# Share of S replaced by Se required for a specified lattice parameter a in Sb2S3 (single layer)

For Sb2S3 (single layer), the share of S replaced by Se is varied until the lattice parameter a equals 3.87 Å within 0.01 Å. Each run is a PBEsol calculation in VASP. The set of permitted settings is 0, 33.3, 66.7, 83.3 and 100 %. Runs outside this set are not possible.

At 66.7 %, the first result is 3.93 Å. The result is above the target. A second run at 0 % is needed to see which way to go, and it gives 3.81 Å. By a linear estimate, the target lies at about 33 %. Running at the nearest available setting, 33.3 %, gives 3.87 Å. This is within tolerance of the target, and the search ends.